I want to find which of 11 crystals of space group P2_1/m has a band gap of 1.57 eV, within 0.20 eV. I calculate the band gap one candidate at a time with PBEsol in CP2K. I used structures relaxed with r2SCAN as input for these calculations.

Each candidate is listed with its mean atomic mass, known beforehand.

| candidate | mean atomic mass (u) |
|---|---|
| LuTa3O9 | 66.29 |
| TaNbO5 | 50.55 |
| SrTiO3 | 36.70 |
| HfTiSiGe | 81.77 |
| TaVO5 | 44.56 |
| Ag3SnP7 | 59.92 |
| TiSnO3 | 42.91 |
| BaTiO3 | 46.64 |
| YSc2N3 | 36.81 |
| Ta3NbC2 | 109.96 |
| NiPdGe2 | 77.59 |

The choice is guided by earlier results for crystals of space group P2_1/m, where a higher mean atomic mass has mostly come with a smaller band gap.

Starting with SrTiO3, I obtain a band gap of 4.03 eV. Too high, so I move to a higher mean atomic mass and pick NiPdGe2 (77.59 u). The result is 0.00 eV. The last two results define a straight line that reaches the target at a mean atomic mass of about 61.66 u. Of the candidates not yet calculated, Ag3SnP7 (59.92 u) is closest, and its result is 0.45 eV. Too low, so I move to a lower mean atomic mass and pick TaVO5 (44.56 u). The result is 1.52 eV. This crystal meets the target within the tolerance, and I stopped after four runs.